I searched 11 crystals of space group R3 for one with a mean nearest-neighbour distance of 2.554 Å, allowing 0.030 Å either way. The mean nearest-neighbour distance of each candidate came from a separate r2SCAN calculation in the unnamed plane-wave code.

What we did know from the start is the mean atomic mass of each crystal:

| candidate | mean atomic mass (u) |
|---|---|
| Al3GaO6 | 24.7 |
| Al4Pt3Ir | 110.7 |
| Si13Ge | 31.3 |
| Mg2GeSnSe6 | 71.4 |
| Y2ScAlO6 | 34.6 |
| Al7As6P | 47.8 |
| Ga7As6P | 69.2 |
| TaWMoAs3 | 114.3 |
| Pt4BiSb7 | 153.5 |
| AlGaIn2O6 | 42.2 |
| Pd4Te5Se3 | 108.4 |

For crystals of space group R3, earlier results suggest a trend: the mean atomic mass and the mean nearest-neighbour distance tend to rise together, so those with a higher mean atomic mass mostly have a larger mean nearest-neighbour distance. This guides which one to pick.

For the first run I took Si13Ge, and the result is 2.358 Å.

Since the value falls short, the next candidate is Ga7As6P, whose mean atomic mass of 69.2 u is higher. The result is 2.421 Å.

From a linear estimate based on the last two results, a mean atomic mass of about 149.2 u is needed. Among the remaining crystals Pt4BiSb7, at 153.5 u, is nearest to that. It gives 2.696 Å.

A linear estimate from the last two runs gives a mean atomic mass of roughly 110.0 u. The nearest crystal still available is Al4Pt3Ir (110.7 u), with a result of 2.570 Å.

That is close enough to 2.554 Å, so the search stops with this crystal.